The question here is at which biaxial strain in the (0001) plane the mean nearest-neighbour distance of Ga3InTe2Se2 (P3m1) reaches 2.595 Å, within 0.001 Å. I answer it with calculations using vdW-DF-cx in SIESTA 5.4.2. For reference, the settings that can be run are -2.4, -1.6, -0.8 and 0 %. Values in between cannot be computed directly.

The first run, at -1.6 %, gives 2.584 Å. The value so far is too low. Since stretching a crystal usually moves its atoms apart, the next run moves to -0.8 %, which gives 2.589 Å. From the last two runs, a linear estimate gives +0.16 %. The closest setting available is 0 %, and it gives 2.594 Å. With this result inside the tolerance, the search is complete after three runs.